WMo (Cmmm): adjusting biaxial strain in the (001) plane to reach a given density

This entry determines, by PBE calculations in VASP 6.6.1, the biaxial strain in the (001) plane at which WMo (Cmmm) attains a density of 14.69 g/cm³ within 0.03 g/cm³. Calculations can be done at -2, -1, 0, +1 and +2 % and at no other settings.

The first run, at 0 %, gives 14.52 g/cm³.

The value so far is too low. Since stretching a crystal usually lowers its density, I move to −1 %, which gives 14.68 g/cm³.

This is within the tolerance, so I stop here.